**Identification of a crystal with a specified minimum direct gap among crystals of space group R-3m**

This section describes a search among 13 crystals of space group R-3m for a minimum direct gap of 3.446 eV, with a tolerance of 0.200 eV. Calculations are performed with PBE0@PBE in GPAW, one candidate at a time. The geometries are those obtained from an earlier relaxation with r2SCAN. The following table gives the known mean atomic mass of every candidate.

| candidate | mean atomic mass (u) |
|---|---|
| TlBiS2 | 119 |
| K3Ag3As2 | 74 |
| Rb2CdSe2O6 | 49 |
| Sr3P2O8 | 35 |
| NaNbN2 | 36 |
| Ca2PI | 60 |
| KBiS2 | 78 |
| K4CdSb2 | 73 |
| NaInSe2 | 74 |
| Na2CdSe2O6 | 37 |
| CaGeN2 | 35 |
| ZrSiO4 | 31 |
| CaCN2 | 20 |

Candidates are selected using a trend found in earlier results for crystals of space group R-3m: those with a higher mean atomic mass mostly have a smaller minimum direct gap.

The search starts with KBiS2, which gives 3.089 eV. This result is below the target, so a crystal with a lower mean atomic mass is taken next: K3Ag3As2, whose mean atomic mass is 74 u. It gives 2.451 eV. Contrary to expectation, K3Ag3As2 gives a value further from the target. This indicates that the mean atomic mass is not all that counts, and further candidates are considered. A lower mean atomic mass is sought in the next candidate because the last result lies below the target. This leads to Ca2PI, with 60 u, which gives 3.567 eV. The target is thereby met within the tolerance, and this crystal is taken as the one looked for.